Target: a formation energy of −0.426 eV/atom for InCuSeS (P1), within 0.006 eV/atom. Variable: share of Se replaced by Te. Method: PBEsol in VASP 6.6.1. Only the following settings are available: 0, 25, 50, 75 and 100 %.

At 100 %, the first run gives −0.318 eV/atom. A value that is too high at an end setting leaves one direction open. The search takes that direction. 50 % gives −0.369 eV/atom. Go further in the same direction. At 0 %, the result is −0.429 eV/atom. This lies within the tolerance. The search ends.